The aim is to find the share of As replaced by Sb that brings the density of AlInAsP (P3m1) to 4.559 g/cm³, within 0.010 g/cm³. We answer this with LDA in VASP. The available settings are limited to 0, 33.3, 66.7 and 100 %.

We start at 33.3 % and obtain 4.471 g/cm³. The value falls short of the target. To find the direction, we run a second calculation at 0 %, which gives 4.364 g/cm³. A linear estimate from the last two runs places the target near 61 %. We run the closest available setting, 66.7 %, and obtain 4.560 g/cm³. The result meets the target of 4.559 g/cm³ within the tolerance, so the search stops after three runs.

All runs from the procedure above appear in the following table in the order we carried them out.

| share replaced (%) | density (g/cm³) |
|---|---|
| 33.3 | 4.471 |
| 0 | 4.364 |
| 66.7 | 4.560 |